NbRu (P4/mmm): determination of the pressure that yields a target volume per atom

The target is a volume per atom of 15.43 Å³ for NbRu (P4/mmm), with an accepted deviation of 0.04 Å³. The required pressure is found from a series of PBE calculations in CP2K 2026.2. Runs are restricted to the settings 0, 3, 6 and 12 GPa.

The first run is made at 3 GPa and gives 15.95 Å³.

The next setting is 6 GPa, since the value so far is too high and pressure lowers the volume per atom. The run with 6 GPa returns 15.76 Å³.

A linear estimate places the target at about 11.2 GPa. Since 12 GPa is the nearest setting available, the next run is made there, with a result of 15.41 Å³.

With this result inside the tolerance, the search is complete after three runs.

All runs described above are listed in the table below in the order in which they were carried out.

| pressure (GPa) | volume per atom (Å³) |
|---|---|
| 3 | 15.95 |
| 6 | 15.76 |
| 12 | 15.41 |